## Crystals of three elements: a search by volume per atom

The task is to find, among 13 crystals of three elements, a crystal whose volume per atom is 53.3 Å³ within 1.0 Å³. I run PBE in the unnamed code for one candidate after another.

The mean atomic mass of each candidate is already known and listed below.

| candidate | mean atomic mass (u) |
|---|---|
| ZrIn2F6 (P4/mmm) | 48.3 |
| Ga2InAs3 (Cmc2_1) | 79.8 |
| Cs2W3Sn (P6/mmm) | 156.0 |
| CdSiP2 (I-42d) | 50.6 |
| Cd4SnO2 (P-3m1) | 85.8 |
| Hf2SnTe6 (P-31m) | 137.9 |
| Rb2GeBr6 (P-3m1) | 80.3 |
| ZrPbO4 (P6/mmm) | 60.4 |
| Zn4BeO (P-6m2) | 47.8 |
| Pt2SnSe3 (P6mm) | 124.3 |
| Mg2ZnTe3 (I4/mmm) | 82.8 |
| MgHgSe2 (P-4m2) | 95.7 |
| BaTiO3 (Cm) | 46.6 |

Among crystals of three elements, earlier results show that a higher mean atomic mass mostly comes with a larger volume per atom. So I use the mean atomic mass to decide which candidate to try. I start with ZrIn2F6. The calculation gives 19.3 Å³. I need a higher value, so I go to a crystal with a higher mean atomic mass. For Cs2W3Sn, with 156.0 u, I get 53.6 Å³. So this crystal is the one I wanted, and I stop here.